We want the share of S replaced by Se at which SrS (rock salt) has a band gap of 2.248 eV. A deviation of up to 0.010 eV is acceptable. The calculations use PBE in CP2K. Only the settings 0, 25, 50, 75 and 100 % are open to us.

We begin at 100 %. The result is 2.179 eV.

The first run used an extreme setting. Its value is too low. Only settings on one side remain. The next run uses 75 %. It gives 2.244 eV. This falls within the tolerance. No further runs are needed.